The biaxial strain in the (0001) plane needed for a chosen volume per atom in Si (P6_3/mmc)

For Si (P6_3/mmc), which biaxial strain in the (0001) plane brings the volume per atom to 20.6 Å³, within 0.1 Å³? We calculate it with r2SCAN, using the unnamed plane-wave code. The available runs are at 0, +1.2, +2.4 and +3.6 % only.

We start at +2.4 % and get 21.0 Å³. The value so far is too high. Since stretching a crystal usually gives it more volume, the next setting to try is 0 %, and it gives 20.2 Å³. Fit a straight line to the last two results and the target lands at roughly +1.2 %. At +1.2 %, the nearest setting, we get 20.6 Å³. This is close enough to 20.6 Å³, within the tolerance. The search ends after three runs.